## Finding the shear strain between [1-100] and [0001] that gives Al2BAs3 (P3m1) the desired lattice thermal conductivity at 300 K

Calculations with PET-MAD-S 1.6 in UPET 0.3.1 were used to determine at which shear strain between [1-100] and [0001] the lattice thermal conductivity at 300 K of Al2BAs3 (P3m1) comes to 44.51 W/(m K), within 0.20 W/(m K). Runs are available at 0, +1.2, +2.4 and +3.6 % and at no other settings, which means the setting in question can only be one of these.

The search begins at 0 %, where the result is 47.94 W/(m K). The first run sat at one end of the available settings, and its value came out too high. That left settings on one side only, so the search moved to +1.2 %, which gave 46.05 W/(m K). A linear estimate from the last two results places the target near +2.2 %. The closest setting available is +2.4 %, where the value is 45.45 W/(m K). From a straight line through the last two runs, the target should be reached at about +4.3 %. The next run is therefore made at +3.6 %, the nearest setting available, and gives 44.47 W/(m K). That is close enough to 44.51 W/(m K) to fall within the tolerance, and no further runs were needed.